# Matching a wanted volume per atom within crystals that contain nickel

Which of 17 crystals that contain nickel has a volume per atom of 19.6 Å³, within 0.5 Å³? The volume per atom is computed one candidate at a time with PBE in VASP.

For all candidates the mean atomic mass is known already:

```
candidate              mean atomic mass (u)
In3Ni2Cu (Cmmm)                          88
Nb3Ni20C6 (Fm-3m)                        53
Lu12Al2FeNi2 (I4/mmm)                   137
Ba5HoNi3Ag3 (Pmc2_1)                    113
Co2Ni2CuPd (P3m1)                        68
Nd4Ga18Ni (I4/mmm)                       82
SmScNi2Pb (P4_2/mnm)                    104
ScNbNi2 (Pm)                             64
DyNi4C (P6/mmm)                          68
CoNiPt2 (Pmmm)                          127
VCrNi3Sb4 (P6_3/mmc)                     85
Ni2Ru2Si3Ge (Pm)                         60
Ho4Al16Ni3 (P4/mmm)                      55
Nb4NiSi3 (I4/mcm)                        64
Y3Ni7C2 (P6_3/mmc)                       58
Ca2Ni3O5 (Immm)                          34
Ca3Al4Ni8 (P6_3mc)                       47
```

Earlier results for crystals that contain nickel show that a higher mean atomic mass mostly goes with a larger volume per atom, which guides the choice here.

Ca2Ni3O5 goes first and gives a volume per atom of 11.3 Å³. Fell short. Next, Nd4Ga18Ni, whose mean atomic mass is higher at 82 u, gives 19.8 Å³. It matches 19.6 Å³, which ends the search after two runs.